The aim is to find the biaxial strain in its plane at which MoS2 (single layer) attains a minimum optical phonon frequency of 286.7 cm⁻¹, to within 0.6 cm⁻¹. Calculations with LDA in CP2K 2026.2 provide the answer. Only the settings 0, +1.2, +2.4 and +3.6 % enter the calculations, so the answer must come from among them.

The first run, at 0 %, gives 290.1 cm⁻¹. With the first run at the edge of the range and its value too high, every remaining candidate lies on one side. The search turns to +1.2 % and obtains 286.7 cm⁻¹. The value now falls within the tolerance, which ends the search after two runs.